Protocol: selecting one of the crystals of space group P-3m1 by its elastic constant C33

I want to find, among 14 crystals of space group P-3m1, one with an elastic constant C33 of 42.97 GPa, within 1.00 GPa. I compute the candidates one after another with rVV10 in the unnamed code. Earlier calculations give the following mean nearest-neighbour distance for the candidates.

```json
[
  {"candidate": "Co2CCl2", "mean nearest-neighbour distance (Å)": 2.1939},
  {"candidate": "In2GeBi2Te7", "mean nearest-neighbour distance (Å)": 3.0557},
  {"candidate": "ZrNb3S8", "mean nearest-neighbour distance (Å)": 2.5163},
  {"candidate": "TaWS4", "mean nearest-neighbour distance (Å)": 2.4688},
  {"candidate": "Sc2Ge2Se5", "mean nearest-neighbour distance (Å)": 2.7559},
  {"candidate": "WMoSe4", "mean nearest-neighbour distance (Å)": 2.5713},
  {"candidate": "HgGe2Br6", "mean nearest-neighbour distance (Å)": 2.8687},
  {"candidate": "Nb3SnS8", "mean nearest-neighbour distance (Å)": 2.5171},
  {"candidate": "Ta3NbS8", "mean nearest-neighbour distance (Å)": 2.4976},
  {"candidate": "Ge2Sb2Te5", "mean nearest-neighbour distance (Å)": 3.0462},
  {"candidate": "Ga2GeBi2Te7", "mean nearest-neighbour distance (Å)": 2.9949},
  {"candidate": "Sc4GeTe7", "mean nearest-neighbour distance (Å)": 2.9208},
  {"candidate": "Zr2Te3Se", "mean nearest-neighbour distance (Å)": 2.8524},
  {"candidate": "ZrSn3Se8", "mean nearest-neighbour distance (Å)": 2.7657}
]
```

Among crystals of space group P-3m1, a larger mean nearest-neighbour distance has mostly gone with a lower elastic constant C33 in earlier results. I let this guide my choice.

I begin with Sc4GeTe7 and obtain an elastic constant C33 of 49.45 GPa. With the result above the target, I go to a larger mean nearest-neighbour distance and calculate In2GeBi2Te7 (3.0557 Å). It gives 42.49 GPa. That matches the target of 42.97 GPa within the tolerance, and I stop after two runs.